This search concerns Si3Ge3N8 (P-6): which biaxial strain in the (0001) plane gives a minimum direct gap of 4.68 eV, within 0.05 eV? Each run is a PBE0@PBE calculation in GPAW. The crystal structures had been relaxed with PBEsol before these calculations. Only the settings -1.5, 0, +1.5 and +3 % are available, so the search is limited to these values.

At 0 %, the first result is 5.51 eV. Since the value is too high and one run cannot tell the direction, we also run at -1.5 %. The result is 5.74 eV. The last step went the wrong way, so the next run is on the other side, at +1.5 %. It gives 5.14 eV. A linear estimate based on the last two runs gives +3.8 %. Next is +3 %, the closest available setting, with a result of 4.69 eV. The result matches the target within the tolerance, so we stop here.